The aim is to find, among 11 crystals that contain mercury, one with a formation energy of -1.1232 eV/atom (tolerance 0.0300 eV/atom). Each candidate is calculated in turn with PBE in Quantum ESPRESSO.

Known beforehand for each candidate is its mean atomic mass:

\begin{tabular}{lrr}
\hline
candidate & structure & mean atomic mass (u) \\
\hline
MgZn2HgSe4 & Pmm2 & 83.94 \\
Hg4PbS5 & Imm2 & 116.99 \\
MgHgAsBr & P3m1 & 94.93 \\
HgPb3Te4 & R3m & 166.57 \\
Hg6PbS7 & R3m & 116.80 \\
Zn3Hg3P4 & P-43m & 92.18 \\
Cd2Ni6HgPb3 & P-6m2 & 116.60 \\
Cd5Hg3SeS7 & R3m & 91.70 \\
HgSbSe2 & R-3m & 120.07 \\
KHgCl3 & cubic perovskite & 69.21 \\
Zn2Hg2PbO5 & C2/m & 81.91 \\
\hline
\end{tabular}

For crystals that contain mercury, previous results show a trend: higher mean atomic mass, mostly higher formation energy. The choice of candidates follows it.

I started with HgPb3Te4. Result: -0.2124 eV/atom. Too high, so next a crystal with a lower mean atomic mass: MgHgAsBr (94.93 u), which gives -0.4596 eV/atom. Since the value is too high, a lower mean atomic mass is needed. KHgCl3, with 69.21 u, gives -1.1193 eV/atom. This crystal meets the target within the tolerance. Total: three runs.